Calculations with G0W0@PBE, run in VASP, are used here to find the strain along [001] under uniaxial stress that brings the band gap of SiGeS4 (I-4) to 3.79 eV within 0.01 eV. The structures themselves come from an earlier relaxation with PBE. The calculations can only be run at a fixed set of settings: -1.5, 0, +1.5 and +3 %.

The first run, at +3 %, gives 3.75 eV. A shortfall at the very edge of the range tells us where not to look. The search therefore continues on the one remaining side with 0 %, which returns 3.83 eV. A linear estimate puts the target at about +1.5 %. With +1.5 % as the closest available setting, the calculation returns 3.79 eV. That meets the target within the tolerance, so no further runs are needed.

Here are all of those runs side by side, in the order in which they were carried out.

```json
[
  {"strain (%)": 3, "band gap (eV)": 3.75},
  {"strain (%)": 0, "band gap (eV)": 3.83},
  {"strain (%)": 1.5, "band gap (eV)": 3.79}
]
```